### Selecting from crystals of space group P4/nmm by density

Which of 15 crystals of space group P4/nmm has a density of 10.20 g/cm³, within 0.30 g/cm³? The density is calculated with PET-OMAD-S in UPET 0.3.1, one candidate at a time. The mean atomic mass of each candidate is already known:

```
candidate	mean atomic mass (u)
KMgP	31.46
TiV2N	40.94
NiAg2Sn	98.29
CaZn2Pb2	117.05
CrWO6	41.48
TaSiGe	93.89
LaCuSeO	74.36
MgAlSi	26.46
InSb	118.29
HfNbC2	73.85
LaAl2Ag	75.19
LiZnSb	64.69
BaZnAsF	74.16
NaAlGe	40.87
SrZnSbF	73.44
```

The choice is guided by earlier results for crystals of space group P4/nmm: where the mean atomic mass is higher, the density is mostly higher as well.

First comes CrWO6, which gives 4.91 g/cm³. Too low. Moving to a higher mean atomic mass, the next candidate is NiAg2Sn (98.29 u), which yields 10.11 g/cm³. The search therefore ends here with the crystal sought.